Finding the biaxial strain in the (001) plane that gives Zn4TeS3 (Cm) a chosen band gap

The question for Zn4TeS3 (Cm) is at which biaxial strain in the (001) plane its band gap reaches 1.25 eV, within 0.01 eV. We answer it with r2SCAN calculations in VASP 6.6.1. The calculations can only be run at the following settings: -3, -2, -1 and 0 %.

We start at 0 % and obtain 1.39 eV. Since the first run, made at the end of the range, gave a value that was too high, every setting that could lower it lies on the same side. We take -2 % next and find 1.31 eV. The linear estimate from the last two runs is about -3.5 %. The nearest available setting is -3 %, and there the value is 1.24 eV. This result is close enough to the target of 1.25 eV, and the search stops after three runs.

The table below lists every run described above, in the order in which it was made.

| strain (%) | band gap (eV) |
|---|---|
| 0 | 1.39 |
| -2 | 1.31 |
| -3 | 1.24 |